Our target is a band gap of 0.644 eV, within 0.060 eV, among 13 crystals of space group Cm. The band gap is calculated one crystal at a time with LAK in VASP 6.6.1. Before these calculations, the crystal structures were relaxed with a different method, r2SCAN. Here are the candidates with their known mean atomic mass:

| candidate | mean atomic mass (u) |
|---|---|
| In6Bi2Sb3P | 125.3 |
| NbW4Mo2 | 145.7 |
| Ge6TeSe5 | 79.9 |
| Si4GeSn | 50.6 |
| In6Sb2As2PN | 93.9 |
| GaInAsP | 72.6 |
| Mg6Te4SeS | 63.9 |
| Cd5PbSe3S3 | 91.9 |
| Si13Ge | 31.3 |
| Y3Sc4N7 | 38.9 |
| AlGaInAsP2 | 58.1 |
| Si7Sn9 | 79.1 |
| AlGaIn3As4P | 77.2 |

Among crystals of space group Cm, a higher mean atomic mass mostly goes with a smaller band gap, according to earlier results. That helps us pick the next candidate.

First up is Mg6Te4SeS, with a band gap of 0.957 eV.

That is too high, so next we take a crystal with a higher mean atomic mass: Ge6TeSe5, whose mean atomic mass is 79.9 u. It gives 0.637 eV.

This crystal meets the target, and we stop after two runs.